We want a volume per atom of 36.28 Å³ for RbAuI3 (C2/m), within 0.60 Å³. The setting to change is the share of I replaced by Cl. All runs are r2SCAN calculations in VASP 6.6.1. Only a fixed set of settings can be used. These are 0, 16.7, 50, 83.3 and 100 %.

We start at 16.7 %. The result is 39.84 Å³. We are above the target. To find the direction, we also run at 50 %. This gives 36.13 Å³. This meets the target. The search is over after two runs. An interpolation between the runs puts exactly 36.28 Å³ at about 48.7 %.